The task was to identify which of 9 crystals that contain magnesium has a band gap of 4.725 eV within 0.100 eV. The band gap was computed successively for individual candidates with AM05 in ABINIT. Structural relaxation had been carried out beforehand using PBEsol.

Below, each candidate is listed together with its known mean atomic mass.

```
candidate          mean atomic mass (u)
Mg4HfSiO8 (F-43m)                 30.84
Mg4SiSnO8 (F-43m)                 26.57
MgZn2CdSe3S (Cm)                  67.06
MgSe (rock salt)                  51.64
MgZn2CdSe2S2 (Cm)                 61.19
MgSe (wurtzite)                   51.64
Mg4TiSiO8 (F-43m)                 21.51
MgTe (rock salt)                  75.95
MgPbSeS (P3m1)                    85.63
```

For crystals that contain magnesium, earlier results indicate that the band gap is mostly smaller where the mean atomic mass is higher. The search made use of this relation.

The first candidate, MgSe (wurtzite), gives a band gap of 2.665 eV. The value lies below the target. The next candidate, Mg4TiSiO8, has a lower mean atomic mass of 21.51 u and gives 4.687 eV. The result lies within the tolerance, and this crystal is therefore the one sought.